Which of the crystals of three elements has the wanted minimum direct gap?

The task is to find, among 10 crystals of three elements, a crystal whose minimum direct gap is 3.4 eV to within 0.2 eV. I run HSE06 calculations in VASP for one candidate after another. The crystal structures used here had already been relaxed with PBE. I do not need to calculate the mean atomic mass. It is known for all candidates and listed here.

<table>
<tr><th>candidate</th><th>structure</th><th>mean atomic mass (u)</th></tr>
<tr><td>Ga3BiP2</td><td>I-4m2</td><td>80.0</td></tr>
<tr><td>RbTaO3</td><td>R3m</td><td>62.9</td></tr>
<tr><td>AlIn4Sb5</td><td>I-4</td><td>109.5</td></tr>
<tr><td>HfMnO3</td><td>R-3</td><td>56.3</td></tr>
<tr><td>Sr2CdP2</td><td>Ibam</td><td>69.9</td></tr>
<tr><td>HfTeS</td><td>F-43m</td><td>112.7</td></tr>
<tr><td>Cs5NaSe3</td><td>P-62m</td><td>102.7</td></tr>
<tr><td>PbTiO3</td><td>R32</td><td>60.6</td></tr>
<tr><td>Li3CuO3</td><td>P4_2/mnm</td><td>18.9</td></tr>
<tr><td>Al2SbAs</td><td>P3m1</td><td>62.7</td></tr>
</table>

For crystals of three elements, earlier results suggest that the minimum direct gap is mostly smaller where the mean atomic mass is higher. I let this guide the search.

My first calculation is for RbTaO3, and it gives 4.5 eV.

The result lies above the target. Next I take Ga3BiP2, with a higher mean atomic mass of 80.0 u, and obtain 0.2 eV.

If I draw a straight line through the last two results, the target falls at a mean atomic mass of about 67.3 u. The closest remaining candidate is Sr2CdP2, at 69.9 u, and it yields 1.7 eV.

If the results so far and the search rule are right, the wanted crystal has a mean atomic mass between 62.9 u and 69.9 u. I find no untried candidate in that range, so I end the search here. The closest I got was RbTaO3, at 4.5 eV, against a target of 3.4 eV.